For AgS (C2/c), we look for the biaxial strain in the (001) plane that brings the density to 6.551 g/cm³, allowing a tolerance of 0.007 g/cm³. Each run is a calculation with LDA in CP2K 2026.2. It is worth stating the constraint explicitly: the only settings available for runs are -2.4, -1.6, -0.8 and 0 %.

The first run, at 0 %, gives 6.402 g/cm³. The value so far is too low. Since stretching a crystal usually lowers its density, the next setting should lie on the side this indicates, and so we take -0.8 %, which gives 6.448 g/cm³. If we draw a straight line through the last two points, it meets the target near -2.59 %. We take -2.4 %, the closest setting we have, and obtain 6.548 g/cm³. This is within the tolerance, and the search is complete after three runs.